The question is which biaxial strain in the (110) plane brings the volume per atom of KCoO2 (P4/nmm) to 13.429 Å³, within 0.040 Å³. Calculations with PBEsol in VASP answer it. Runs are possible only at -2, -1, 0, +1 and +2 %.

First setting: 0 %. Result: 13.873 Å³. So far the result is too high. Since stretching a crystal usually gives it more volume, the next setting is -2 %. It gave 13.456 Å³. This is close enough to 13.429 Å³. The search is complete.